Selection of crystals that contain titanium by minimum direct gap

The question was which of 10 crystals that contain titanium had a minimum direct gap of 2.74 eV, within 0.10 eV. It was answered by HSEsol calculations in VASP 6.6.1, one candidate after another. Relaxed structures were taken from prior r2SCAN calculations.

The mean atomic mass of every candidate was already known and is listed below.

```
candidate         structure  mean atomic mass (u)
HfTiPb2O6            P4/mmm                    74
ZrTiO4               P2_1/m                    34
NaLaTi2O6            P4/mmm                    35
BaCaTi2O6            P4/mmm                    37
PbTiO3     cubic perovskite                    61
BaTiPb2O6              P4mm                    70
TiO2                   Pnma                    27
TiGaAu         half-Heusler                   105
HfTiPb2O6             Fm-3m                    74
Sr2TiSnO6             Fm-3m                    44
```

In earlier results for crystals that contain titanium, those with a higher mean atomic mass mostly had a smaller minimum direct gap, and this trend guided the search.

The search started from BaTiPb2O6, which gave 2.14 eV. To raise the value, a lower mean atomic mass was needed. PbTiO3, with a mean atomic mass of 61 u, came next and gave 2.70 eV. This was the crystal that had been looked for, and the search ended after two runs.